# Locating a given defect formation energy among lithium vacancies

This record addresses the following question: which of 9 lithium vacancies has a defect formation energy of 0.946 eV, within 0.100 eV? The defect formation energy is calculated for one candidate at a time with PBEsol in VASP. For reference, the outward shifts of the neighbours of the candidates, taken from earlier calculations, are as follows.

\begin{tabular}{lrrr}
\hline
candidate & crystal structure & defect & mean outward shift of neighbours (Å) \\
\hline
Li2InAg & F-43m & Li vacancy (next to 4 In and 4 Li), cell of 31 atoms & -0.113 \\
LiCu3O2 & R-3m & Li vacancy, cell of 23 atoms & -0.107 \\
Li3TaO4 & I-43m & Li vacancy, cell of 31 atoms & 0.072 \\
Li2MgSi & P-43m & Li vacancy (site 2 of 3), cell of 31 atoms & -0.385 \\
LiNb2O4 & Pnnm & Li vacancy, cell of 27 atoms & 0.066 \\
Li7SbO6 & R3 & Li vacancy (site 3 of 3), cell of 27 atoms & 0.139 \\
Li2AlFeO4 & Pmn2\_1 & Li vacancy, cell of 31 atoms & 0.153 \\
Li2TaNbS6 & R3 & Li vacancy (site 1 of 2), cell of 29 atoms & -0.018 \\
KLiAgI3 & Pmm2 & Li vacancy, cell of 23 atoms & -0.016 \\
\hline
\end{tabular}

Earlier results for lithium vacancies show that those with a larger outward shift of the neighbours mostly have a higher defect formation energy. This guides the choice of the next candidate.

The first candidate is the Li vacancy in Li7SbO6, with a defect formation energy of 3.944 eV. As the result exceeds the target, the next candidate should have a smaller outward shift of the neighbours. The Li vacancy in Li2InAg, with -0.113 Å, yields 1.008 eV. As the result falls within the tolerance, this crystal is the one the search was for.